The aim is to find the pressure at which the density of Nb3RuCN2 (I4mm) reaches 8.293 g/cm³, within 0.008 g/cm³. Calculations with SevenNet-0 in SevenNet are used to answer this. At settings other than 0, 2, 4 and 6 GPa, no runs could be done.

The search begins at 0 GPa, and the result there is 8.239 g/cm³. Up to this point the value was too low. It is known that pressure raises the density, so the search moved to 4 GPa and obtained 8.352 g/cm³.

A linear estimate from the last two runs puts the target at about 1.9 GPa, so the next run is at 2 GPa, the nearest setting available. It gives 8.297 g/cm³. This is within the tolerance, so the search ended after three runs.

The table below lists all runs described above, in the order in which they were made.

| pressure (GPa) | density (g/cm³) |
|---|---|
| 0 | 8.239 |
| 4 | 8.352 |
| 2 | 8.297 |